Among 15 films that contain oxygen, we seek one whose band gap equals 3.88 eV within 0.10 eV, evaluating the candidates one after another with PBE+D3(BJ) in CP2K. For each candidate, the mean nearest-neighbour distance has already been calculated, and these values are collected in the following table.

| candidate | crystal structure | film | mean nearest-neighbour distance (Å) |
|---|---|---|---|
| GeO2(0001) | P3_121 | 11.6 Å | 1.7515 |
| LiGaO2(110) | P4/mmm | 8.5 Å | 1.9662 |
| SnO2(100) | rutile | 12.1 Å | 2.0702 |
| Zn3SO2(100) | Imm2 | 3.5 Å | 1.9588 |
| SiO2(110) | rutile | 11.9 Å | 1.7344 |
| GeSnO4(100) | P-42_1m | 9.2 Å | 1.9197 |
| MgO(001) | rock salt | 4.2 Å | 2.1248 |
| In2O3(0001) | R-3c | 7.4 Å | 2.0940 |
| NaLaO2(11-20) | R-3m | 7.2 Å | 2.2864 |
| SrCuO2(001) | Cmcm | 3.9 Å | 2.0019 |
| Bi2TeO2(101) | I4/mmm | 11.3 Å | 2.4506 |
| AlGaO3(0001) | R-3 | 8.8 Å | 1.8700 |
| TeO2(001) | P4_32_12 | 9.3 Å | 1.9512 |
| AlInO3(001) | C2/m | 11.7 Å | 1.8423 |
| LaBiSe2O(100) | P4/nmm | 8.2 Å | 2.5409 |

Among films that contain oxygen, a larger mean nearest-neighbour distance has mostly gone with a smaller band gap in earlier results, which helped direct the search. We begin with LaBiSe2O(100), which gives 0.69 eV. With the result too low, the search moves to GeSnO4(100), whose mean nearest-neighbour distance of 1.9197 Å is smaller, and obtains 1.30 eV. The result is below the target, so SiO2(110), with a smaller mean nearest-neighbour distance of 1.7344 Å, is calculated next and gives 3.83 eV. This is the crystal that was sought, and the search ends here.